Calculations with rigid-ion Morse in LAMMPS 22 Jul 2025, performed for one candidate at a time, were used to find which of 13 crystals of space group R3 has a transverse speed of sound of 4.21 km/s, within 0.07 km/s. Each candidate's mean atomic mass, known in advance, appears in the table below.

\begin{tabular}{lr}
\hline
candidate & mean atomic mass (u) \\
\hline
Ti2CoNiO6 & 30.94 \\
AlCuSn2O6 & 42.39 \\
ScAlO3 & 23.99 \\
CaZn5O6 & 38.58 \\
Zr2FeCuO6 & 39.78 \\
SrSc2TiO6 & 32.14 \\
MnZnSn2O6 & 45.37 \\
ScAl3O6 & 22.19 \\
MgTiZnSnO6 & 35.23 \\
Mg2ZrTiO6 & 28.37 \\
MnCoSn2O6 & 44.73 \\
ZrTiCo2O6 & 35.30 \\
MgZnGe2O6 & 33.09 \\
\hline
\end{tabular}

In earlier results for crystals of space group R3, those with a higher mean atomic mass were mostly found to have a lower transverse speed of sound, and the candidates were selected accordingly. With Ti2CoNiO6 as the first candidate, the transverse speed of sound is 3.98 km/s. Being too low, the value calls for a lower mean atomic mass. For Mg2ZrTiO6, with 28.37 u, the result is 4.11 km/s. Assuming a linear relation between the last two points, the target corresponds to a mean atomic mass of roughly 26.39 u. Among the candidates left, ScAlO3 is closest at 23.99 u, and it yields 4.95 km/s. With the results in hand and the search rule applied, the wanted crystal is expected to have a mean atomic mass between 23.99 u and 28.37 u. Among the candidates not yet tried, none lies in that range, and the search therefore ends here. The closest value was found for Mg2ZrTiO6, namely 4.11 km/s.